Search log for CrGe2Se3 (Immm): which share of Se replaced by S gives a density of 4.4 g/cm³, with a tolerance of 0.1 g/cm³? Each point is an r2SCAN calculation in VASP. Available settings for the runs: 0, 33.3, 66.7 and 100 %, and no others.

Run 1, at 0 %, comes out at 5.7 g/cm³. With the starting run at the edge of the range and its value too high, all remaining candidates lie on one side. Result for 33.3 %: 5.3 g/cm³.

Still short of the target, though the direction was right. Next is 66.7 %, with 4.9 g/cm³. Right direction, too short a step. Moving on to 100 % gives 4.4 g/cm³. Close enough to 4.4 g/cm³. Done after four runs.

Below is the full list of runs, kept in the order in which they were done.

```
share replaced (%)	density (g/cm³)
0	5.7
33.3	5.3
66.7	4.9
100	4.4
```